**Adjusting the biaxial strain in the (0001) plane to set the volume per atom of In2BiSb (R3m)**

At which biaxial strain in the (0001) plane does the volume per atom of In2BiSb (R3m) reach 36.59 Å³, within 0.08 Å³? Calculations with PET-OMAD-S in UPET 0.3.1 answer this. Only a discrete set of settings can be examined here, namely -1.6, -0.8, 0, +0.8 and +1.6 %.

A first calculation at 0 % yields 36.22 Å³.

It helps here to recall that stretching a crystal usually gives it more volume. The value obtained so far is too low, so the next run uses +1.6 %, on the side this indicates, and yields 37.02 Å³.

Drawing a straight line through the last two results, we expect the target at about +0.74 %. The closest setting we can use is +0.8 %. It gives 36.63 Å³.

That is within the tolerance, and the search stops here.